**Tuning the in-plane stress of Al5Ru3Mo3 (Cm) by biaxial strain in the (001) plane**

The question is at which biaxial strain in the (001) plane the in-plane stress of Al5Ru3Mo3 (Cm) equals 2.7 GPa, to within 0.5 GPa. It is answered by PBEsol calculations carried out in VASP. Runs are available only at the following settings: -2.4, -1.2, +1.2 and +2.4 %.

Starting at +2.4 %, the result is 4.1 GPa. Because more stretching needs more tensile stress, and the value obtained so far is too high, the search moves to -1.2 %. This run gives -3.1 GPa.

From a linear estimate the target lies at about +1.7 %. At +1.2 %, the nearest available setting, the value is 2.5 GPa. This meets the target within the tolerance, which concludes the search.

Summary of all runs, in the order carried out:

| strain (%) | in-plane stress (GPa) |
|---|---|
| 2.4 | 4.1 |
| -1.2 | -3.1 |
| 1.2 | 2.5 |